### Determination of the biaxial strain in the (001) plane that yields a target mean nearest-neighbour distance in GaInSbP (Pmm2)

Calculations with LDA in CP2K are used to find the biaxial strain in the (001) plane at which the mean nearest-neighbour distance of GaInSbP (Pmm2) is 2.5119 Å, within 0.0020 Å. Within the present scheme, calculations are possible exclusively at -1, 0, +1 and +2 %.

Starting at 0 %, the calculation returns 2.5009 Å. The current value is too low. It is known that stretching a crystal usually moves its atoms apart. The search therefore moves to +1 %, which yields 2.5110 Å. This value meets the target of 2.5119 Å within the tolerance, and no further run is needed.